A Debye temperature of 360.54 K, within 30.00 K, is sought among 11 crystals of two elements, calculating the candidates one by one with optB86b-vdW in VASP.

Already known for each candidate is the mean atomic mass, listed as follows.

```
candidate,structure,mean atomic mass (u)
NbIr,P4/mmm,143
SiC,zinc blende,20
AlRh7,Fm-3m,93
Rh2As,antifluorite,94
VC,rock salt,31
HfGe,rock salt,126
ScN,zinc blende,29
AlP,zinc blende,29
FePt3,Cu3Au type,160
ScAl3,Cu3Au type,31
CuIr,P4/mmm,128
```

Among crystals of two elements, a higher mean atomic mass has mostly come with a lower Debye temperature in earlier results, which guides the selection.

1. For AlRh7, the first candidate, the Debye temperature comes out as 493.21 K.
2. Since the result lies above the target, the next candidate should have a higher mean atomic mass. The choice is HfGe (126 u), giving 271.32 K.
3. This result is too low, so a crystal with a lower mean atomic mass is taken next: Rh2As, with a mean atomic mass of 94 u. It gives 364.17 K.

This is the crystal in question, and no further candidates need be examined.